Problem: which of the 10 crystals that contain holmium has a volume per atom of 27.75 Å³, to within 0.60 Å³? The volume per atom is calculated with PBE in VASP, one candidate at a time. The mean atomic mass, already known for each candidate, is listed below.

```
candidate,structure,mean atomic mass (u)
Ho3Fe2Rh2Ge4,Immm,100.26
Ba2HoCoSe5,P-1,99.26
Ho3V4RhB2,P4/mbm,82.31
Pr3Ho5Cd3Co,P6_3mc,136.96
Ho2VMn5B2,P4/mbm,67.71
HoNi4S7,Pmmn,52.01
Ho2Fe5SiC2,P4/mbm,66.12
HoMnIn4,Pmma,113.19
HoFe4Ge2,P4_2/mnm,76.22
HoNi6Si2Ge4,P6/mmm,66.44
```

For crystals that contain holmium, earlier results show the volume per atom is mostly larger where the mean atomic mass is higher. That points the way.

We begin with Ho3V4RhB2, which gives 16.96 Å³. Since the value falls short of the target, we choose a higher mean atomic mass: HoMnIn4 (113.19 u), which gives 23.11 Å³. From the last two results, a straight line places the target at about 136.49 u in mean atomic mass. We take Pr3Ho5Cd3Co (136.96 u) and obtain 27.97 Å³. That is close enough to the target, so this crystal is the answer.